For Si2GeSnO8 (P2/m), which biaxial strain in the (001) plane brings the density to 5.54 g/cm³, within 0.01 g/cm³? Each trial is a SevenNet-l3i5 calculation in SevenNet. The available settings are -0.75, 0, +0.75 and +1.5 %. There are no runs at any other setting.

First run, at 0 %: 5.50 g/cm³. We know that stretching a crystal usually lowers its density. With the current value too low, that points to -0.75 %, and the run there gives 5.54 g/cm³. Inside the tolerance. The search finishes after two runs.